Search among crystals of space group R3m that contain phosphorus for a given estimated Vickers hardness

Among 11 crystals of space group R3m that contain phosphorus, we look for one with an estimated Vickers hardness of 5.81 GPa, to within 0.10 GPa. Candidates are calculated one after another with SevenNet-0 in SevenNet. Previous calculations provide the bulk modulus of all candidates. They are collected in the following table.

```
candidate   bulk modulus (GPa)
Al2PN                       85
GaIn6P7                     58
GaIn4AsP4                   53
Ga7Sb2P5                    61
Al3InSb2P2                  53
Al4SbAs2P                   65
InB3Sb2P2                   87
In7Sb2P5                    44
GaBP2                      101
In2SbP                      38
Ga7As2P5                    69
```

Among crystals of space group R3m that contain phosphorus, a higher bulk modulus has mostly gone with a higher estimated Vickers hardness in earlier results. The search uses this as a guide.

1. The search begins with GaIn6P7, which gives 4.41 GPa.
2. Too low. Next is a crystal with a higher bulk modulus, namely Al2PN (85 GPa), which gives 5.37 GPa.
3. A line through the last two points meets the target at a bulk modulus of about 97 GPa. GaBP2, with 101 GPa, lies closest and yields 5.76 GPa.

The tolerance is met, and the search ends with this crystal.